Search for a specified band gap among crystals of space group Imm2

This memo describes a search among 9 crystals of space group Imm2 for one with a band gap of 0.56 eV, within 0.06 eV. Candidates are calculated one by one with PBEsol+SOC in GPAW. All crystal structures had been relaxed with PBEsol before the present calculations were made. For all candidates, the mean atomic mass is available in advance, as given in the following table.

```json
[
  {"candidate": "AlGa2P3", "mean atomic mass (u)": 43.2},
  {"candidate": "GaIn2As2P", "mean atomic mass (u)": 80.0},
  {"candidate": "Al2InP3", "mean atomic mass (u)": 43.6},
  {"candidate": "Ga2InAs3", "mean atomic mass (u)": 79.8},
  {"candidate": "Al2BP3", "mean atomic mass (u)": 26.3},
  {"candidate": "Al3As2P", "mean atomic mass (u)": 43.6},
  {"candidate": "Al2InAs3", "mean atomic mass (u)": 65.6},
  {"candidate": "Al2GaP3", "mean atomic mass (u)": 36.1},
  {"candidate": "Al2GaAs2P", "mean atomic mass (u)": 50.8}
]
```

Earlier results for crystals of space group Imm2 show that those with a higher mean atomic mass mostly have a smaller band gap. This guides the choice of the next candidate.

The search begins with Al2GaP3. Its band gap is calculated as 1.44 eV. With the result too high, a candidate with a higher mean atomic mass is selected, namely Al2InAs3 at 65.6 u. It yields 0.95 eV. The result lies above the target, so GaIn2As2P is taken next because of its higher mean atomic mass of 80.0 u. It gives 0.00 eV. The result lies below the target, so Ga2InAs3 is taken next because of its lower mean atomic mass of 79.8 u. It gives 0.00 eV. Outcome: the target of 0.56 eV was not reached. Taken together with the guiding rule, the results so far place the wanted mean atomic mass between 65.6 u and 79.8 u. No candidate not yet tried has a value in that interval, and the search has accordingly been stopped. The closest value obtained was 0.95 eV, for Al2InAs3.